## Setting the biaxial strain in the (001) plane to reach a chosen volume per atom in Mn2Cu3 (C2/m)

For Mn2Cu3 (C2/m), we search for the biaxial strain in the (001) plane that brings the volume per atom to 12.193 Å³. A result within 0.010 Å³ counts as a match. The method is PBEsol, and the program is VASP 6.6.1. Only the following settings are possible for the runs: 0, +1, +2 and +3 %.

At +1 %, the first run gives 12.030 Å³.

The result was too low, so the setting had to change. From physics, stretching a crystal usually gives it more volume. This points to +2 %, which gave 12.121 Å³.

A linear estimate from the last two runs gives about +2.8 %. The closest setting we have is +3 %. The run there gives 12.198 Å³.

This is within the tolerance of the target, so the search ends.

Every run from the steps above appears in the table below, with the first run at the top.

```
strain (%)  volume per atom (Å³)
1                         12.030
2                         12.121
3                         12.198
```